The band gap of crystals of space group C2 and the search for a target value

Sought: a crystal among 12 crystals of space group C2 with a band gap of 5.0 eV, to within 0.2 eV. Calculations use PBE in CP2K 2026.2, one candidate after another. The crystal structures were relaxed beforehand with PBEsol. Each candidate comes with a known mean atomic mass:

| candidate | mean atomic mass (u) |
|---|---|
| HfTiO4 | 48.39 |
| YAlSi2O7 | 25.82 |
| Y2TaNbO8 | 48.30 |
| SiO2 | 20.03 |
| LaYSi2O7 | 36.00 |
| Ba4Si5Ge3 | 75.64 |
| HfTi | 113.18 |
| NiAuSn6Bi2 | 138.59 |
| TaNb3Sb4 | 118.34 |
| Si3Pb3N8 | 58.42 |
| LiAl4Cu3O8 | 27.09 |
| Si4Sn | 46.21 |

The choice rests on earlier results for crystals of space group C2, in which a higher mean atomic mass mostly comes with a smaller band gap.

The search starts with Y2TaNbO8, which gives 3.6 eV.

The result is too low. Next is YAlSi2O7, whose mean atomic mass is lower at 25.82 u, and it gives 5.0 eV.

Its result matches the target of 5.0 eV within the tolerance, and the search stops after two runs.